Looking through crystals of space group R32 for a crystal of the right transverse speed of sound

The task is to pick, from 9 crystals of space group R32, a crystal whose transverse speed of sound is 1.5 km/s, within 0.1 km/s. The transverse speed of sound is computed with PET-OMat-S in UPET, one candidate after another.

The table below lists the mean nearest-neighbour distance of each candidate, as known from earlier calculations.

| candidate | mean nearest-neighbour distance (Å) |
|---|---|
| V2Al3As3 | 2.57 |
| K3ZnHg2Sb3 | 3.07 |
| SiO2 | 1.63 |
| SnO2 | 1.96 |
| Cr3Mo3Sn2 | 2.55 |
| GeO2 | 1.76 |
| Cr3Ga2Mo3 | 2.45 |
| Ag5Sn | 2.96 |
| Co5Os | 2.49 |

To choose the next candidate, it helps that for crystals of space group R32 a larger mean nearest-neighbour distance has mostly gone with a lower transverse speed of sound in earlier results. First up is GeO2, and its transverse speed of sound is 2.2 km/s. Since the result is too high, I moved to a crystal with a larger mean nearest-neighbour distance, namely SnO2 (1.96 Å), which gives 1.7 km/s. This is too high. Going to a larger mean nearest-neighbour distance leads to Cr3Ga2Mo3, at 2.45 Å, which gives 3.3 km/s. The result for Cr3Ga2Mo3 moved away from the target, against the rule of thumb, so the mean nearest-neighbour distance is not the only thing that matters here. Since the result is too high, I moved to a crystal with a larger mean nearest-neighbour distance, namely Ag5Sn (2.96 Å), which gives 1.5 km/s. This crystal matches the target within tolerance, which ends the search.